To find a crystal with a substitution energy of 1.429 eV, within 0.200 eV, among 10 point defects in crystals that contain zinc, the candidates are calculated successively with r2SCAN in the unnamed plane-wave code. Earlier calculations provide the distance to the site's neighbours for every candidate, as given in the following table.

```
candidate,crystal structure,defect,mean distance to neighbours (Å)
ZnCd6Se3S4,R3m,"Sb-doped, cell of 42 atoms",2.7638
ZnSe,wurtzite,"C-doped, cell of 36 atoms",2.0075
ZnAg2SiS4,Pc,"Se-doped, cell of 32 atoms",2.5157
Mg2Zn3O5,R3m,"As-doped, cell of 40 atoms",2.2912
ZnAg2GeSe4,I-4,"Cl-doped, cell of 32 atoms",2.7054
Zn2CdHgS4,P3m1,"Ga-doped, cell of 32 atoms",2.3944
Cu2ZnSnSe4,I-42m,"Ge-doped, cell of 32 atoms",2.4569
ZnCu2SiSe4,I-4,"Ga-doped, cell of 32 atoms",2.5584
ZnWO4,P2/c,"P-doped, cell of 24 atoms",2.2523
ZnAlNO,Pca2_1,"As-doped, cell of 32 atoms",2.2906
```

In earlier results for point defects in crystals that contain zinc, the distance to the site's neighbours and the substitution energy mostly move in opposite directions, those with a larger distance to the site's neighbours having a lower substitution energy. This serves as a guide to the choice.

1. The first calculation, for P-doped ZnWO4, gives a substitution energy of 6.153 eV.
2. Being too high, this value points to a crystal with a larger distance to the site's neighbours. Cl-doped ZnAg2GeSe4, with 2.7054 Å, is calculated next and gives 0.065 eV.
3. The last two results, joined by a straight line, point to a distance to the site's neighbours of about 2.6039 Å. This is best matched among the remaining candidates by Ga-doped ZnCu2SiSe4 (2.5584 Å), for which the value is 1.556 eV.

Ga-doped ZnCu2SiSe4, at 1.556 eV, satisfies the target of 1.429 eV, so no further candidates need be calculated.